### Setting the density of Al8Sn3C3 (C2/m) by pressure

For Al8Sn3C3 (C2/m), the pressure is varied until the density equals 4.51 g/cm³ within 0.02 g/cm³. Each run is a PET-OMAD-S calculation in UPET 0.3.1. The set of permitted settings is 0, 2.5, 5 and 7.5 GPa. Runs outside this set are not possible.

A first calculation at 0 GPa returns 4.12 g/cm³. Status: too low. Because pressure raises the density, the search moves to 2.5 GPa, which yields 4.28 g/cm³. By a linear estimate, the target lies at about 6.1 GPa. Running at the nearest available setting, 5 GPa, gives 4.40 g/cm³. A straight line through the last two runs reaches the target at about 7.3 GPa. The nearest available setting is 7.5 GPa, which gives 4.51 g/cm³. The target of 4.51 g/cm³ is met within tolerance, and the search stops here.